The question is at which biaxial strain in the (001) plane the volume per atom of AlP (zinc blende) reaches 20.214 Å³, within 0.040 Å³. Calculations with r2SCAN in VASP 6.6.1 are used to answer it. No settings other than -1.2, 0, +1.2 and +2.4 % can be run.

Starting at +1.2 %, the calculation returns 20.730 Å³. Because stretching a crystal usually gives it more volume, the search can respond to a value that is too high in a definite way. It continues with 0 %. That run gives 20.485 Å³. A linear estimate from the last two results points to about -1.3 %. The closest setting that can be used is -1.2 %. It yields 20.228 Å³. At -1.2 %, the value of 20.228 Å³ lies close enough to 20.214 Å³. The search is complete after three runs.

Table 1 gathers the runs described in this section. Each row corresponds to one run, in the order performed.

| strain (%) | volume per atom (Å³) |
|---|---|
| 1.2 | 20.730 |
| 0 | 20.485 |
| -1.2 | 20.228 |